# A target effective electron mass among crystals that contain phosphorus

Among 11 crystals that contain phosphorus, we look for one with an effective electron mass of 0.80 mₑ within 0.03 mₑ. r2SCAN calculations in GPAW handle one candidate after the other. The table below shows the minimum direct gap of each candidate, as found in earlier calculations.

```json
[
  {"candidate": "CaCd2P2", "structure": "P-3m1", "minimum direct gap (eV)": 1.31},
  {"candidate": "NaPF4", "structure": "Cmcm", "minimum direct gap (eV)": 4.11},
  {"candidate": "GaAlP2", "structure": "P-4m2", "minimum direct gap (eV)": 2.03},
  {"candidate": "K4ZnP2", "structure": "C222_1", "minimum direct gap (eV)": 1.61},
  {"candidate": "Al4As3P", "structure": "P-43m", "minimum direct gap (eV)": 1.71},
  {"candidate": "ZnAlPSe", "structure": "R3m", "minimum direct gap (eV)": 2.65},
  {"candidate": "Ca2Mg4Bi3P", "structure": "P3m1", "minimum direct gap (eV)": 1.07},
  {"candidate": "Ba3AsPO8", "structure": "R3m", "minimum direct gap (eV)": 5.47},
  {"candidate": "NbFeP", "structure": "half-Heusler", "minimum direct gap (eV)": 1.45},
  {"candidate": "Al3In2As4P", "structure": "Cm", "minimum direct gap (eV)": 1.56},
  {"candidate": "AlIn3Sb2P2", "structure": "Amm2", "minimum direct gap (eV)": 0.39}
]
```

In earlier results, crystals that contain phosphorus whose minimum direct gap is larger mostly show an effective electron mass that is larger. The choice of candidates relies on this.

The search begins with Al4As3P, which gives 0.30 mₑ.

The result falls short of the target. We pick NaPF4, with a larger minimum direct gap of 4.11 eV, and obtain 1.39 mₑ.

The last two results, joined by a straight line, point to a minimum direct gap of about 2.81 eV. Of the candidates left, ZnAlPSe lies closest with 2.65 eV. It gives 0.36 mₑ.

The search ends without a match. The results so far and the rule that guides the search indicate that the wanted crystal should have a minimum direct gap between 2.65 eV and 4.11 eV, but no untried candidate falls in that range. The closest result is that of ZnAlPSe, at 0.36 mₑ.